This entry seeks the biaxial strain in the (0001) plane at which Lu2O3 (P-3m1) has a minimum direct gap of 4.403 eV. A deviation of 0.005 eV is accepted. The runs use LAK in VASP. Each run must use one of the settings -1.5, -0.75, 0, +0.75 and +1.5 %.

The search starts at 0 %. The value there is 4.462 eV.

The result is too high. A second point is needed to find the direction. At +1.5 % the value is 4.405 eV. The tolerance is met. The search is complete after two runs.